The goal is the biaxial strain in the (001) plane that brings the density of Ba2PdO3 (Immm) to 6.54 g/cm³, with a tolerance of 0.02 g/cm³. The runs use MACE-MPA-0 in MACE 0.3.16. The search is limited to the settings -1.5, 0, +1.5 and +3 %.

A first run at -1.5 % returns 6.67 g/cm³.

Because stretching a crystal usually lowers its density, a result that is too high points to +1.5 % as the next setting. That run gives 6.41 g/cm³.

A straight line through the last two runs reaches the target at about 0.0 %. The nearest available setting is 0 %, which gives 6.54 g/cm³.

With the result inside the tolerance around the target of 6.54 g/cm³, the search finishes after three runs.

For reference, the following table lists the runs described above in chronological order.

| strain (%) | density (g/cm³) |
|---|---|
| -1.5 | 6.67 |
| 1.5 | 6.41 |
| 0 | 6.54 |